Target: a formation energy of -0.921 eV/atom, within 0.090 eV/atom, from a pool of 13 crystals that contain hafnium. Each run covers one candidate, using PBEsol in the unnamed code. The table below lists the mean nearest-neighbour distance for each candidate, as known from earlier calculations.

```
candidate           mean nearest-neighbour distance (Å)
Sr2HfRuO6 (I4/m)                                   2.11
HfTi2C3 (P-3m1)                                    2.19
HfNb2CN2 (I4/mmm)                                  2.21
ZrHfMo2O8 (C222)                                   2.02
HfTiGa2As2 (C2)                                    2.67
HfTi2WO8 (Cmm2)                                    1.96
Zr2HfC2N (P3m1)                                    2.28
HfTiGe2O8 (C222)                                   1.92
HfNbV2N4 (P-6m2)                                   2.10
HfSnSe4 (Imma)                                     2.68
HfTiGe (R3m)                                       2.53
Zr2Hf2NbO10 (R-3m)                                 2.17
Zr3HfC4 (P4/mmm)                                   2.32
```

Earlier results for crystals that contain hafnium show that those with a larger mean nearest-neighbour distance mostly have a higher formation energy. This guides the choice of candidates.

Starting from ZrHfMo2O8, the calculated formation energy is -2.558 eV/atom.

Too low. Moving to a larger mean nearest-neighbour distance, we try HfTiGe (2.53 Å) and get -0.199 eV/atom.

A straight line through the last two results puts the target at a mean nearest-neighbour distance of about 2.37 Å. Of the candidates left, Zr3HfC4 comes nearest with 2.32 Å, and it gives -0.951 eV/atom.

That matches the target of -0.921 eV/atom, and the search among crystals stops here.